**Selection of a crystal by formation energy from crystals of three elements**

Among 13 crystals of three elements, a crystal with a formation energy of -2.45 eV/atom, within 0.10 eV/atom, was sought. Candidates were calculated one after another with SevenNet-0 in SevenNet. The mean atomic mass was already known for every candidate, as listed below.

| candidate | mean atomic mass (u) |
|---|---|
| SrCd2Sb2 (P-3m1) | 111.19 |
| Si2GeO6 (C2) | 24.98 |
| Cu5Au5Sn2 (P2) | 128.33 |
| Al2CuO4 (spinel) | 25.93 |
| Co6WMo (P4/mmm) | 79.17 |
| MgZn3O4 (Pm) | 35.56 |
| AlIn2As3 (Cm) | 80.23 |
| Nb2VNi (Ama2) | 73.86 |
| YPO4 (I4_1/amd) | 30.65 |
| ZrHfSe4 (P4/mmm) | 97.60 |
| LaZnGa (P-6m2) | 91.34 |
| SrNbO3 (R-3c) | 45.70 |
| NaCuO (half-Heusler) | 34.18 |

For crystals of three elements, earlier results showed that the formation energy was mostly higher where the mean atomic mass was higher. The search made use of this.

The search started with Nb2VNi, for which the result was -0.04 eV/atom.

The result exceeded the target, and Si2GeO6, whose mean atomic mass was 24.98 u, was chosen for its lower mean atomic mass. It gave -2.43 eV/atom.

The search ended with Si2GeO6, whose result of -2.43 eV/atom met the target. In total, two runs were made.